The aim is a transverse strain of -0.525 % (tolerance 0.060 %) for IrO2 (rutile), to be reached by varying the strain along [001] under uniaxial stress. Calculations use PBEsol in the unnamed code. The accessible settings are restricted to -2, -1, +1 and +2 %.

We start at -2 % and obtain 0.751 %.
+1 % is chosen next because the value is too high and a crystal that is stretched in one direction usually shrinks across it. This run gives -0.336 %.
The step was too small, though correctly directed. The next run, at +2 %, gives -0.660 %.
The target of -0.525 % is bracketed by the neighbouring settings +1 % and +2 %, and no setting lies in between. Of the two, +2 % comes closer with -0.660 %, still outside the tolerance. Linear interpolation suggests about +1.6 %.